# Finding the biaxial strain in the (0001) plane that gives MoTe2 (P6_3/mmc) a chosen minimum direct gap

In this example we want to find the biaxial strain in the (0001) plane at which the minimum direct gap of MoTe2 (P6_3/mmc) comes to 1.298 eV, within 0.020 eV. We answer this with calculations using HSE06@PBE in GPAW 26.7.0. Before these calculations, the crystal structures had already been relaxed with a different method, rev-vdW-DF2. Only 0, +1.5, +3 and +4.5 % are available as settings for the runs, and any answer must be chosen from among them.

We begin with a first run at 0 %, which gives 1.528 eV.

Since the first run sat at the edge of the available settings and its value was too high, all remaining candidates lie on one side. Of these, +3 % comes next, and it gives 1.286 eV. The result lies within the tolerance, which means the search is finished. Reaching 1.298 eV took two runs.